This entry records a search over thickness of a hydrogen-capped film with (111) faces for Si (diamond). The target is a minimum direct gap of 1.63 eV, within 0.02 eV, and each run is an LDA calculation in SIESTA. The available runs cover 6.3, 9.4, 12.5 and 15.7 Å and nothing in between.

My first calculation is at 6.3 Å. It gives 1.95 eV. My first run used a setting at one end of the available range, and the value came out too high. That left only the settings on one side. I ran 9.4 Å next, and it gave 1.73 eV. Right direction, but not far enough. At 12.5 Å the result is 1.64 eV. This lies close enough to the target of 1.63 eV, and I stopped after three runs.